Using VASP 6.6.1 with PBE, we search for the thickness of a film with (10-10) faces at which VMoN2 (P6_3/mmc) reaches a surface energy of 2.31 J/m², within 0.01 J/m². Calculations are available only at the following settings: 4.8, 7.3, 9.7 and 12.1 Å.

Our starting point is 7.3 Å, which gives 2.45 J/m².

The value is too high. Since one run cannot tell us in which direction to move, we try a second setting, 4.8 Å, and obtain 2.31 J/m². This is within the tolerance of the target, so the search ends here.